I looked for the biaxial strain in the (10-10) plane at which SiGe (P-6m2) has a density of 4.00 g/cm³, allowing 0.01 g/cm³ either way, and used Tersoff in LAMMPS for every run. The settings are limited to -3.6, -2.4, -1.2 and 0 %, so any run has to use one of them.

My first run was at 0 %. It gave 3.93 g/cm³. The value so far is too low. Since stretching a crystal usually lowers its density, I moved to −1.2 %, which gave 4.00 g/cm³. Since this lies within the tolerance, no further runs were needed. The search took two runs in total.